Target: a lattice parameter b of 3.837 Å for ZrTiSi2 (Pmmm), within 0.002 Å. To get there, the pressure is changed and each run is calculated in GPAW 26.7.0 with PBEsol. We can set up runs at 0, 2, 4, 6 and 8 GPa and at no other setting.

First run at 0 GPa: 3.862 Å. Pressure usually shortens the lattice parameters. With the value too high, that points to 4 GPa as the next setting. Result: 3.841 Å. Moving further in the same direction, to 6 GPa, gives 3.831 Å. No setting meets the tolerance. The target of 3.837 Å lies between the results of 4 GPa and 6 GPa, which are neighbours, but neither is close enough. Closest is 4 GPa, at 3.841 Å. A straight line between the two results reaches the target at about 4.8 GPa.